**Finding a target mean nearest-neighbour distance for Cd2SO (P3m1) by varying the biaxial strain in the (0001) plane**

Here we search for the biaxial strain in the (0001) plane that gives Cd2SO (P3m1) a mean nearest-neighbour distance of 2.291 Å, with a tolerance of 0.001 Å, by running PBEsol calculations in GPAW. Runs are available at 0, +1.2, +2.4 and +3.6 % and at no other settings.

The first run, at 0 %, gives 2.270 Å. A value that is too low can be corrected with some basic physics: stretching a crystal usually moves its atoms apart. So we move to +2.4 %. This gives 2.284 Å.

Drawing a straight line through the last two results, we expect the target near +3.6 %. We run at +3.6 %, the closest setting we can use, and get 2.291 Å. We are now close enough to the target of 2.291 Å, and the search is complete after three runs.